Selecting among crystals that contain selenium by maximum zone-centre phonon frequency without LO shift

The aim here is to find which of 13 crystals that contain selenium has a maximum zone-centre phonon frequency without LO shift of 278.2 cm⁻¹ within 6.0 cm⁻¹, calculating the maximum zone-centre phonon frequency without LO shift with MACE-MPA-0 in MACE 0.3.16 for one candidate at a time.

Known from earlier work, the mean nearest-neighbour distance of each candidate appears in the table below.

```
candidate	mean nearest-neighbour distance (Å)
CaMn2Se4 (spinel)	2.6406
Li3SeS2 (P4/mmm)	2.6752
LaYSe3 (P3m1)	2.9258
GaGeSbSe4 (I-4m2)	2.7279
ScAl2InSe6 (R3)	2.5952
ZnAu2SiSe2S2 (C2)	2.3123
Mg8Te3Se2S3 (Pm)	2.5789
ZrVSe4 (Pc)	2.5914
LiInSe (P4/mmm)	2.7051
Cd2Hg2SeS3 (R3m)	2.5956
Mn5CuSe6 (R-3)	2.6673
Cd5TeSe2S2 (I-4m2)	2.6621
MgZn3Se4 (Pmm2)	2.5048
```

Since earlier results for crystals that contain selenium mostly pair a larger mean nearest-neighbour distance with a lower maximum zone-centre phonon frequency without LO shift, candidates were chosen with this in mind.

The first calculation, for LaYSe3, gives a maximum zone-centre phonon frequency without LO shift of 186.1 cm⁻¹. The value is too low, which points to a crystal with a smaller mean nearest-neighbour distance, and GaGeSbSe4, whose mean nearest-neighbour distance is 2.7279 Å, yields 148.9 cm⁻¹. The value for GaGeSbSe4 runs counter to the rule of thumb and moves away from the target, so the mean nearest-neighbour distance alone does not settle the matter, and the search continues. Being too low, the result leads to MgZn3Se4, a candidate with a smaller mean nearest-neighbour distance of 2.5048 Å. Its calculation gives 278.5 cm⁻¹. That matches 278.2 cm⁻¹ within the tolerance, so this crystal is the one being looked for.